## Worked example: choosing from crystals of space group I-4m2 by Debye temperature

We are given 12 crystals of space group I-4m2 and wish to find one whose Debye temperature lies within 20 K of 296 K. The Debye temperature is computed for a single candidate at a time, with PBE in VASP. From earlier calculations, the mean nearest-neighbour distance of each candidate is already known, as listed below.

```
candidate,mean nearest-neighbour distance (Å)
B3PN2,1.6793
Al4GaP5,2.3830
MnSe,2.5161
Ga3SbAs2,2.5394
In3AsP2,2.6029
AlGa2N3,1.9375
K5SrCaP3,3.2777
Ga2In3P5,2.4886
Si2Ge3Sn,2.4807
Al2GaAs2P,2.4400
AlGa2P3,2.3824
Zn4BeSe5,2.4215
```

Earlier results for crystals of space group I-4m2 show that those with a larger mean nearest-neighbour distance mostly have a lower Debye temperature. We use this to guide the choice.

1. The first candidate is Al4GaP5, whose Debye temperature comes out at 511 K.
2. That is too high, so we turn to a crystal with a larger mean nearest-neighbour distance: In3AsP2, whose mean nearest-neighbour distance is 2.6029 Å. It gives 268 K.
3. A straight line through the last two results puts the target at a mean nearest-neighbour distance of about 2.5776 Å. Of the candidates left, Ga3SbAs2 (2.5394 Å) comes nearest, and it gives 290 K.

So this is the crystal we were seeking, and no further candidates need be examined.